# Target lattice parameter a of Ga2SbAs (P3m1) and the corresponding share of As replaced by P

The question is at which share of As replaced by P the lattice parameter a of Ga2SbAs (P3m1) comes to 4.178 Å, within 0.006 Å. It was answered by calculations with PBE using the unnamed plane-wave code. Results can be obtained at 0, 33.3, 66.7 and 100 %, and at no other settings.

At 33.3 %, the first calculation yielded 4.190 Å.

As the value was too high and the direction of change was not yet known, a second run was made at 100 %. It gave 4.131 Å.

The results at 33.3 % and 100 % bracket the target. At 66.7 %, between them, 4.161 Å was obtained.

Between 33.3 % and 66.7 %, two neighbouring settings, the target of 4.178 Å is passed, but neither result lies within the tolerance. The nearer one belongs to 33.3 % and amounts to 4.190 Å. On a straight line between the two, the target would be reached at about 47 %.